This search looks for the share of Ge replaced by Si at which the mean nearest-neighbour distance of Ge3N4 (Fd-3m) hits 1.8030 Å to within 0.0040 Å, using PET-MAD-S 1.6 as implemented in UPET. The setup allows runs at 0, 33.3, 66.7, 83.3 and 100 % and at nothing in between.

The first run, at 83.3 %, gives 1.8120 Å. We are above the target and do not yet know which way to move. So the next run is at 66.7 %, which gives 1.8211 Å. A linear estimate from the last two runs points to about 100 %. We run at the closest available setting, 100 %, and get 1.8021 Å. The run at 100 % gives 1.8021 Å, within tolerance. We needed three runs to get there.